## Matching a set minimum direct gap within films that contain zinc

The task is to find, among 9 films that contain zinc, the one with a minimum direct gap of 0.639 eV within 0.090 eV. Calculations with PBE in VASP treat the candidates one by one. The table below lists the mean nearest-neighbour distance for each candidate, taken from earlier calculations.

| candidate | crystal structure | film | mean nearest-neighbour distance (Å) |
|---|---|---|---|
| Zn2SeS(010) | Pmc2_1 | 20.5 Å | 2.38 |
| Zn2TeSe(11-20) | R3m | 8.4 Å | 2.49 |
| ZnS2(001) | Pa-3 | 6.0 Å | 2.20 |
| ZnCdTe2(11-20) | P3m1 | 6.7 Å | 2.68 |
| ZnSnBi2(11-20) | R3m | 4.7 Å | 2.79 |
| ZnSO4(100) | I-4 | 10.0 Å | 1.56 |
| YZnAsO(100) | P4/nmm | 5.9 Å | 2.31 |
| ZnCdTeSe(11-20) | R3m | 8.8 Å | 2.54 |
| ZnBeO2(110) | I-42d | 4.6 Å | 1.65 |

For films that contain zinc, earlier results link a larger mean nearest-neighbour distance to a smaller minimum direct gap in most cases. The choice of the next candidate follows this trend.

The search starts with ZnS2(001), whose minimum direct gap comes out at 2.026 eV.

The result exceeds the target. The search moves to a larger mean nearest-neighbour distance and takes ZnCdTe2(11-20) (2.68 Å), which gives 1.873 eV.

That is too high, so the next candidate has a larger mean nearest-neighbour distance: ZnSnBi2(11-20), with a mean nearest-neighbour distance of 2.79 Å. It gives 0.586 eV.

This matches the target of 0.639 eV, and the search ends after three runs.